For VAl (WC type), the biaxial strain in the (0001) plane was sought at which the Fermi velocity equals 3.568 ×10⁵ m/s, within 0.006 ×10⁵ m/s. The answer was obtained from PBEsol calculations in VASP. The answer has to be looked for among -0.75, 0, +0.75 and +1.5 %, since runs are possible at these settings only.

The search was started at 0 %, where 3.583 ×10⁵ m/s was obtained.

Too high a value was obtained, and one run does not show which way to go. A second run at +0.75 % gave 3.555 ×10⁵ m/s.

No setting was found that meets the tolerance. The target of 3.568 ×10⁵ m/s lies between the results for the neighbouring settings 0 % and +0.75 %, but neither is close enough. The closest is +0.75 %, with 3.555 ×10⁵ m/s. A straight line between the two results reaches the target at about +0.40 %.